The target is an in-plane stress of -1.9 GPa for Zn3P2 (P4_2/nmc), within 0.2 GPa. The setting to vary is the biaxial strain in the (001) plane. Each run uses PET-OMAD-S in UPET. The choice of setting is limited to -1.6, -0.8, +0.8 and +1.6 %.

First run: -0.8 %. Result: -0.9 GPa.

The value so far is too high. We know that more stretching needs more tensile stress. So the next setting is -1.6 %. It gives -1.8 GPa.

This is within the tolerance. The search ends.